It is to be determined at which pressure the change in volume per atom of Al2Ga2Se3S (P3m1) is -8.125 %, with a tolerance of 0.300 %. PBEsol+D3 calculations in SIESTA are used for this. The choice of setting is confined to 1, 2, 3 and 4 GPa, as runs cannot be performed anywhere else.

A first run was made at 1 GPa, giving -2.610 %. The first run was made at an end of the available range, and the value obtained was too high. Only settings on one side therefore remain, and 2 GPa is used next. A value of -4.737 % is obtained.

According to a straight line through the last two points, the target lies at about 3.6 GPa. A run at the nearest setting, 4 GPa, yielded -8.215 %. The tolerance is met, so the search is ended here.

For reference, the runs are tabulated below in the sequence in which they were performed.

```
pressure (GPa)	change in volume (%)
1	-2.610
2	-4.737
4	-8.215
```